Finding a crystal with a set effective electron mass among crystals of space group Pmm2

Which of 12 crystals of space group Pmm2 has an effective electron mass of 0.107 mₑ, within 0.020 mₑ? The search answers this by calculating one candidate at a time with PBEsol in ABINIT 10.8.3. Previous calculations provide the band gap of all candidates. The table below lists them.

```
candidate,band gap (eV)
Ga2In2AsP3,0.5
BaZr2PbO6,3.4
GaIn3P4,0.7
ZnCdSeS,0.9
BaSrZr2O6,3.3
BaSn2PbO6,1.0
BaCaPI,0.5
Ga8SbAs6P,0.3
BaCaAsI,0.5
Ba2TiPbO6,0.4
Pb2TeS,0.3
BaSrZrTiO6,2.3
```

The choice of candidates is guided by earlier results. For crystals of space group Pmm2, those with a larger band gap mostly have a larger effective electron mass.

The first candidate is Ga8SbAs6P. Its effective electron mass comes out as 0.025 mₑ.

This is below the target. The next crystal is GaIn3P4, whose band gap of 0.7 eV is larger. It gives 0.060 mₑ.

The straight line through the last two results points to a band gap of about 1.2 eV. The next candidate is BaSn2PbO6, at 1.0 eV. Its value is 0.234 mₑ.

A linear estimate gives about 0.8 eV for the band gap. Among the remaining crystals, ZnCdSeS at 0.9 eV is nearest. It gives 0.100 mₑ.

The target of 0.107 mₑ is reached within the tolerance. This crystal is the answer, found after four runs.